### Matching a required electron affinity within a set of films that contain iodine

Among 9 films that contain iodine, one with an electron affinity of 2.726 eV (within 0.090 eV) is sought. Candidates are calculated one after the other with HSE03 in VASP 6.6.1. The crystal structures had been relaxed beforehand with PBEsol, a different method from the one used here. Values of band gap known from earlier calculations are listed below for each candidate:

```json
[
  {"candidate": "KI(001)", "crystal structure": "–", "film": "8 Å, K at the surface", "band gap (eV)": 4.50},
  {"candidate": "CsI(001)", "crystal structure": "–", "film": "8 Å, Cs at the surface", "band gap (eV)": 4.70},
  {"candidate": "Cs2SnI6(111)", "crystal structure": "Fm-3m", "film": "13.3 Å", "band gap (eV)": 0.89},
  {"candidate": "Tl3IBr2(11-20)", "crystal structure": "P-6m2", "film": "9.1 Å", "band gap (eV)": 2.86},
  {"candidate": "Li3Ag2I5(110)", "crystal structure": "–", "film": "10 Å, Ag at the surface", "band gap (eV)": 2.62},
  {"candidate": "CuI(110)", "crystal structure": "zinc blende", "film": "10.5 Å", "band gap (eV)": 2.71},
  {"candidate": "TlI(001)", "crystal structure": "–", "film": "8 Å, Tl at the surface", "band gap (eV)": 3.68},
  {"candidate": "RbI(001)", "crystal structure": "–", "film": "8 Å, Rb at the surface", "band gap (eV)": 4.56},
  {"candidate": "LiI(110)", "crystal structure": "–", "film": "10 Å, Li at the surface", "band gap (eV)": 4.31}
]
```

Earlier results for films that contain iodine indicate that those with a larger band gap mostly have a smaller electron affinity, and the choice was guided by this.

Starting with Cs2SnI6(111), a value of 5.262 eV is found. The value is too high. A candidate with a larger band gap, TlI(001) at 3.68 eV, was calculated next and yields 2.568 eV. To bring the result up, Tl3IBr2(11-20) was tried, having a smaller band gap of 2.86 eV. It gives 2.590 eV. The value is too low. A candidate with a smaller band gap, CuI(110) at 2.71 eV, was calculated next and yields 2.726 eV. The search therefore stops here, since this is the crystal that was sought.